Calculations with LDA in VASP 6.6.1 determine the biaxial strain in the (110) plane at which the volume per atom of MgO (rock salt) comes to 9.348 Å³, within 0.030 Å³. The available settings are limited to 0, +1.2, +2.4 and +3.6 %.

A first calculation at +3.6 % yields 9.539 Å³.

It is known that stretching a crystal usually gives it more volume. The value so far being too high, +1.2 % was chosen next and gave 9.178 Å³.

A straight line through the last two runs reaches the target at about +2.3 %. The nearest available setting, +2.4 %, gives 9.356 Å³.

This lies within the tolerance of the target, so the search ends.